Calculations with PBEsol, done in VASP 6.6.1, are used to find the share of Fe replaced by Pd at which the lattice parameter c of FeCoNi (P3m1) comes to 6.1372 Å, within a tolerance of 0.0100 Å. For reference, the available settings are 0, 33.3, 66.7 and 100 %, and no others.

Starting at 0 %, the calculation gives 6.0955 Å. Since the first run already used the outermost setting and fell short, only one side of the range is left to try. With 66.7 %, the value comes out at 6.1623 Å.

A straight line through the last two runs reaches the target at about 42 %. The nearest available setting is 33.3 %, which gives 6.1021 Å. The search stops here with no setting found. The target of 6.1372 Å falls between the results for the neighbouring settings 33.3 % and 66.7 %, but both miss the tolerance. The closest result is 6.1623 Å, for 66.7 %. Between them, a straight line reaches the target at about 53 %.